We search 13 crystals that contain potassium for one with a band gap of 1.70 eV (to within 0.20 eV), calculating candidates one by one with HSE06 in VASP. The crystal structures were relaxed beforehand with PBE. The candidates and their known mean atomic mass are as follows.

| candidate | mean atomic mass (u) |
|---|---|
| KScHfSnO6 (Pm) | 47.7 |
| K4Ag2SbAs (Amm2) | 71.1 |
| K3ZnHg2Sb3 (R32) | 105.5 |
| Cs3KCl4 (Pm-3m) | 72.5 |
| K2HCl (R-3m) | 28.7 |
| KNiF3 (cubic perovskite) | 31.0 |
| K2CuBiBr6 (Fm-3m) | 83.0 |
| K3Cr2AgO8 (P-3m1) | 32.7 |
| K2CuBiI6 (Fm-3m) | 111.2 |
| KCrF3 (C2/m) | 29.6 |
| K2CuBiCl6 (Fm-3m) | 56.3 |
| KScCd2F8 (Cm) | 38.4 |
| Cs2KScH6 (Fm-3m) | 35.6 |

In earlier results for crystals that contain potassium, candidates with a higher mean atomic mass were mostly those with a smaller band gap. This informs which one we try next.

The first candidate is K3ZnHg2Sb3, with a band gap of 0.00 eV. The result is below the target. Next is K2CuBiBr6, with a lower mean atomic mass of 83.0 u, giving 1.60 eV. This crystal fits the search, and no further candidates need to be checked.